For Co2Ni2SiGe (P3m1), the lattice parameter a should come to 3.95 Å, within 0.01 Å. Calculations with SevenNet-0 in SevenNet determine the pressure needed. Calculations are available only at the following settings: 0, 2.5, 5 and 7.5 GPa.

We start at 2.5 GPa and obtain 3.93 Å. So far the result is too low. It is known that pressure usually shortens the lattice parameters. The search therefore continues with 0 GPa and obtains 3.95 Å. With this value inside the tolerance, no further runs are needed.